Out of 10 crystals of two elements, which one comes to an effective electron mass of 0.9 mₑ, within 0.1 mₑ? We check the candidates one after another with r2SCAN+rVV10 in VASP 6.6.1. These calculations start from structures that had already been relaxed with another method, r2SCAN+D3(BJ). Previous calculations provide a starting point: the band gap of each candidate, shown here.

| candidate | band gap (eV) |
|---|---|
| ZnO (rock salt) | 1.530 |
| HgBr2 (Cmc2_1) | 2.591 |
| SCl (Aea2) | 2.811 |
| WS2 (P6_3/mmc) | 1.101 |
| BiBr (C2/m) | 0.829 |
| SBr (Aea2) | 2.159 |
| InS (P6_3/mmc) | 1.262 |
| MgO (rock salt) | 5.837 |
| SI (Aea2) | 1.419 |
| As2Te3 (Pnma) | 0.315 |

Earlier results for crystals of two elements offer a useful guide: those with a larger band gap mostly have a larger effective electron mass as well. We start with SBr, which comes out at 3.3 mₑ. The value lies above the target. A crystal with a smaller band gap should help, so As2Te3 (0.315 eV) is next, giving 0.2 mₑ. A linear estimate from the last two results points to a band gap near 0.731 eV. Of those still untested, BiBr is closest at 0.829 eV, and it comes out at 0.2 mₑ. The result is below the target, so we turn to a crystal with a larger band gap, namely SI (1.419 eV), which gives 0.8 mₑ. This is the crystal we were looking for.